## Which share of Se replaced by S gives PtSe2 (single layer) the wanted mean nearest-neighbour distance

This section looks for the share of Se replaced by S at which the mean nearest-neighbour distance of PtSe2 (single layer) is 2.4576 Å, within 0.0060 Å. All runs use PBE in Quantum ESPRESSO. Calculations can be carried out only at the following settings: 0, 33.3, 66.7, 83.3 and 100 %.

The search starts at 0 %, which gives 2.5286 Å. With the first run at the end of the available range and its result too high, all remaining candidates lie on one side. 33.3 % is tried next and gives 2.4606 Å. The search is complete, since this value is within the tolerance.